This brief records a search for the pressure that brings the lattice parameter a of Pd (fcc) to 3.854 Å, to within 0.002 Å, using MEAM as implemented in LAMMPS. Only the settings 0, 2, 4, 6 and 8 GPa are accessible to the calculations.

The run at 0 GPa returns 3.889 Å. At this stage the result is too high. It is known that pressure usually shortens the lattice parameters. The search therefore moves to 2 GPa, where the value is 3.876 Å.

On a linear estimate from the last two runs, about 5.4 GPa is required. The run at 6 GPa, closest to this, gives 3.853 Å. This lies within the tolerance, and the search ends here.